## Screening crystals that contain boron for a target density of states at the Fermi level

To find a density of states at the Fermi level of 0.84 states/eV per atom within 0.02 states/eV per atom among 12 crystals that contain boron, we calculated the candidates one at a time with PBE in Quantum ESPRESSO 7.5. Here is the volume per atom for each candidate, taken from earlier calculations.

| candidate | structure | volume per atom (Å³) |
|---|---|---|
| LaB6 | Pm-3m | 10.23 |
| TaAlB4 | Pmmm | 8.85 |
| Ti6Si2B | P-62m | 14.70 |
| ScBSb2 | P3m1 | 23.26 |
| B2SbN | P3m1 | 12.19 |
| TiB2 | P6/mmm | 8.55 |
| YB6 | Pm-3m | 9.80 |
| MgB2 | P6/mmm | 9.60 |
| Ni6Si2B | P-62m | 10.33 |
| AlB2 | P6/mmm | 8.57 |
| YB5C | P4mm | 9.52 |
| TaGaB4 | Pmmm | 9.33 |

The choice is guided by earlier results for crystals that contain boron, where the density of states at the Fermi level is mostly higher when the volume per atom is larger.

The first candidate is Ni6Si2B, with a density of states at the Fermi level of 0.45 states/eV per atom.

Since that is too low, we pick B2SbN, whose volume per atom is larger at 12.19 Å³. Its result is 0.23 states/eV per atom.

That went the wrong way: B2SbN is further from the target, which shows that the volume per atom doesn't decide everything. We carry on. Since that is too low, we pick ScBSb2, whose volume per atom is larger at 23.26 Å³. Its result is 0.83 states/eV per atom.

That fits, so the search stops with this crystal.